## Biaxial strain in the (100) plane required for a specified volume per atom in KNaZrN2 (P-4m2)

For KNaZrN2 (P-4m2), the biaxial strain in the (100) plane is varied until the volume per atom equals 19.569 Å³ within 0.020 Å³. Each run is a PBEsol calculation in VASP 6.6.1. The accessible settings are limited to -2, -1, 0, +1 and +2 %.

The first run, at 0 %, gives 19.389 Å³. Status: too low. Because stretching a crystal usually gives it more volume, the search moves to +1 %, which yields 19.485 Å³.

Drawing a straight line through the last two points puts the target near +1.9 %. The run at +2 %, the closest available setting, gives 19.562 Å³. The target of 19.569 Å³ is met within tolerance, and the search stops here.